We seek the pressure for which the lattice parameter a of CdS (zinc blende) equals 5.866 Å within 0.010 Å. The calculations are done with SevenNet-l3i5 using SevenNet. Calculations could be carried out at 0, 2, 4 and 8 GPa and at no other settings.

Run one is at 0 GPa, with a result of 5.940 Å.

The value obtained so far is too high. Since pressure usually shortens the lattice parameters, the search moves to 2 GPa. This run gives 5.872 Å.

The tolerance is met, and the search stops after two runs.